The question addressed here is at which pressure the minimum direct gap of LiI (rock salt) comes to 4.59 eV, allowing a deviation of 0.03 eV. Calculations with PBE, run in Quantum ESPRESSO 7.5, are used to answer it. Calculations in this data set can be run only at 0, 1, 2 and 3 GPa, and no intermediate settings are available.

Starting at 0 GPa, the value obtained is 4.25 eV.
The search began at one end of the settings, where the result turned out too low. Only one direction was left open after that, and the following run, at 2 GPa, gave 4.60 eV.
This meets the target of 4.59 eV within the tolerance, and the search stopped after two runs in total.